We look for the strain along [001] under uniaxial stress at which W3MoTe4Se4 (Pmm2) has a mean nearest-neighbour distance of 2.584 Å, within 0.001 Å. The runs use PBE+D3(BJ) in GPAW. Calculations exist for -3, -2, -1 and 0 % and for no other settings.

At 0 %, the first run gives 2.593 Å.

The value so far is too high. Since stretching a crystal usually moves its atoms apart, the next setting is -1 %. It gives 2.589 Å.

From the last two runs, a straight line hits the target at roughly -2.2 %. At -2 %, the closest setting, the result is 2.584 Å.

That is close enough to 2.584 Å. The search stops after three runs.